Target: a formation energy of −2.761 eV/atom ± 0.003 eV/atom for TiV3O8 (P2/m). Parameter varied: share of V replaced by Ta. Method: PBEsol, GPAW. No setting other than 0, 33.3, 66.7 and 100 % can be used in the runs.

Run 1, at 0 %, gives −2.536 eV/atom. The first run used an end setting of the range and its result was too high, so only settings on one side remain. The next is 33.3 %, which gives −2.655 eV/atom. A straight line through the last two runs reaches the target at about 63 %. The nearest available setting is 66.7 %, which gives −2.761 eV/atom. That lies within the tolerance, and no further runs are needed.